The question is which share of Cu replaced by Ag brings the longitudinal speed of sound of CuI (zinc blende) to 2.57 km/s, within 0.04 km/s. Calculations with PET-OMAD-S in UPET 0.3.1 answer it. The available settings are 0, 25, 50, 75 and 100 %. No others can be run.

Starting at 0 % yields 3.40 km/s. The first setting lay at the edge of the range. The resulting value was too high. The search could only continue in one direction. It continued with 50 %. The value there is 2.96 km/s. The linear estimate from the last two runs is about 94 %. The closest setting on offer is 100 %. The result is 2.58 km/s. The value falls inside the tolerance. The search took three runs in all.